## Target density for LiCoO2 (R-3m) and the pressure that gets there

This search looks for the pressure giving LiCoO2 (R-3m) a density of 5.14 g/cm³, with a tolerance of 0.03 g/cm³. Each run is a PBE calculation in GPAW 26.7.0. The set-up allows 0, 5, 10 and 15 GPa only, so any answer has to come from one of these.

At 10 GPa the calculation returns 5.19 g/cm³. 0 GPa was chosen next because pressure raises the density and the last value was too high. It comes out at 4.89 g/cm³. The target lies between the results at 0 GPa and 10 GPa, so the next run is at 5 GPa, between the two. It gives 5.05 g/cm³. Search ends without a match. The target of 5.14 g/cm³ falls between the results for 5 GPa and 10 GPa, adjacent settings, and both miss by more than the tolerance. Best available: 10 GPa, giving 5.19 g/cm³. Linear interpolation puts the target at roughly 8.2 GPa.